I ran PET-OMat-S in UPET to find the biaxial strain in the (111) plane at which Ga8AsP7 (F-43m) reaches a volume per atom of 21.71 Å³. The tolerance was 0.04 Å³. The runs are limited to 0, +0.75, +1.5 and +2.25 %.

I started at 0 %. That gives 21.21 Å³. Right now the value is too low. Since stretching a crystal usually gives it more volume, I moved to +1.5 %. The value there is 21.72 Å³. This one is within the tolerance. The search is finished. An interpolation between the runs places exactly 21.71 Å³ near +1.471 %.